**Finding the biaxial strain in the (111) plane at which Ca3SbN (Pm-3m) reaches a target minimum optical phonon frequency**

This search varies the biaxial strain in the (111) plane for Ca3SbN (Pm-3m) until its minimum optical phonon frequency comes within 0.6 cm⁻¹ of 106.4 cm⁻¹. Each run uses PBEsol in VASP 6.6.1. Runs are possible only at -3, -2, -1 and 0 %.

We start at -3 % and get 94.2 cm⁻¹. The first run sits at an end of the available range, and its value is too low. This leaves settings on one side only. The next run uses -1 % and gives 104.8 cm⁻¹. The result moves closer but still misses the target. A run further on, at 0 %, gives 107.6 cm⁻¹. The target, 106.4 cm⁻¹, falls between two neighbouring settings, -1 % and 0 %. Neither result lies within the tolerance, so no setting fits. 0 % comes nearest with 107.6 cm⁻¹. By linear interpolation, the target corresponds to about -0.4 %.